Target: a mean nearest-neighbour distance of 2.50 Å (tolerance 0.01 Å) for Al4Ni3 (R-3m), adjusted through the shear strain between [0001] and [1-100]. Method: MEAM, LAMMPS 22 Jul 2025. Within this data set, the setting takes the values 0, +2.25, +4.5 and +6.75 % only.

The search starts at 0 %, with a result of 2.53 Å. A value that is too high at the very end of the range leaves only the settings on one side to be tried, and the search accordingly moved to +4.5 %, where the result was 2.50 Å. This value lies within the tolerance of the target, and the search stops here.